We sought which of 10 crystals of space group P2_1/m has a minimum direct gap of 0.414 eV, within 0.100 eV, calculating the minimum direct gap one candidate at a time with PBE in GPAW 26.7.0. All calculations were carried out on structures that had been relaxed beforehand using PBEsol. The previously known mean atomic masses of the candidates are collected in the following table.

```json
[
  {"candidate": "BaZrAl2O6", "mean atomic mass (u)": 38},
  {"candidate": "BaHfAl2O6", "mean atomic mass (u)": 47},
  {"candidate": "Pb3TeSe2", "mean atomic mass (u)": 151},
  {"candidate": "ZrTiS4", "mean atomic mass (u)": 45},
  {"candidate": "CdBiBrO2", "mean atomic mass (u)": 87},
  {"candidate": "RbSO2F", "mean atomic mass (u)": 34},
  {"candidate": "Si2GeN4", "mean atomic mass (u)": 26},
  {"candidate": "BaTiAl2O6", "mean atomic mass (u)": 34},
  {"candidate": "ZrTiSe4", "mean atomic mass (u)": 76},
  {"candidate": "Cs2HfS3", "mean atomic mass (u)": 90}
]
```

Earlier results for crystals of space group P2_1/m show that those with a higher mean atomic mass mostly have a smaller minimum direct gap. This guides the choice among the candidates. For the first candidate, BaZrAl2O6, the calculation gives 2.587 eV. As the result is too high, Cs2HfS3 was taken next because of its higher mean atomic mass, 90 u, and it gives 1.558 eV. On a linear estimate from the two most recent results, the target corresponds to a mean atomic mass near 148 u. The closest remaining candidate is Pb3TeSe2, at 151 u. Its result is 0.380 eV. The search therefore ends with this crystal, which is the one that was sought.